**The minimum direct gap of SnSiO4 (Cmmm) as a function of biaxial strain in the (100) plane, with a search for a target value**

I look for the biaxial strain in the (100) plane at which the minimum direct gap of SnSiO4 (Cmmm) comes to 2.04 eV, within 0.02 eV, using PBE in VASP. The available settings are -1.6, -0.8, 0, +0.8 and +1.6 %, and I have no runs between them.

My first run is at 0 % and yields 1.79 eV. That is too low, and from one run I cannot tell which way to go, so I make a second run at -1.6 %. It gives 2.03 eV. It meets the target of 2.04 eV within the tolerance, so I made no further runs.